The aim was to find the biaxial strain in its plane at which the mean nearest-neighbour distance of TaNb2VS8 (single layer) came to 2.417 Å, within 0.002 Å. The runs used PBE in VASP 6.6.1. Only a fixed set of settings was available for the simulations: -2.4, -1.2, 0, +1.2 and +2.4 %.

At 0 %, the starting point, the result was 2.435 Å.

The value so far was too high. Since stretching a crystal usually moves its atoms apart, the next run used −2.4 %, which gave 2.417 Å. That settled it. The result lay within the tolerance, and two runs had been enough.